# Selecting from films with (110) faces by ionisation energy

The question is which of 17 films with (110) faces reaches an ionisation energy of 7.5 eV, with a tolerance of 0.2 eV. HSE06 calculations in VASP test one candidate at a time. Before these calculations, all structures had been relaxed with r2SCAN. The table lists the band gap for each candidate, taken from earlier calculations.

```
candidate      crystal structure    film  band gap (eV)
CsNa2Bi(110)             Heusler   5.7 Å           0.42
InN(110)             zinc blende  14.1 Å           0.91
SnSiO4(110)               C222_1  15.4 Å           4.41
InAs(110)            zinc blende   8.6 Å           1.47
TiSnS4(110)                 Imma   5.0 Å           1.83
HgCdTe2(110)              Pmc2_1  11.9 Å           1.42
InSb(110)            zinc blende   9.4 Å           1.36
AlAs(110)            zinc blende   8.0 Å           1.90
NbN(110)                  I4_1md   5.1 Å           0.60
ScAsO4(110)             I4_1/amd   4.8 Å           5.21
MgZnO2(110)               P4/mmm  17.0 Å           2.98
Ca2AuBi(110)             Heusler  10.6 Å           0.40
BeSnSb2(110)               I-42d  14.9 Å           0.45
MgScGa(110)         half-Heusler   6.8 Å           0.18
TiO2(110)               I4_1/amd   6.7 Å           3.72
LaBiTe2O(110)             P4/nmm   8.5 Å           0.91
TiRhAs(110)         half-Heusler   4.1 Å           0.95
```

Earlier results for films with (110) faces show that those with a larger band gap mostly have a higher ionisation energy, and this guides the choice.

SnSiO4(110) comes first. Its ionisation energy is 9.6 eV. The result is too high. Next is MgZnO2(110), whose band gap is smaller at 2.98 eV, and it gives 5.5 eV. A straight line through the last two results puts the target at a band gap of about 3.68 eV. Of those left, TiO2(110) comes nearest (3.72 eV), and it gives 7.5 eV. That meets the target: TiO2(110), with 7.5 eV, found in three runs.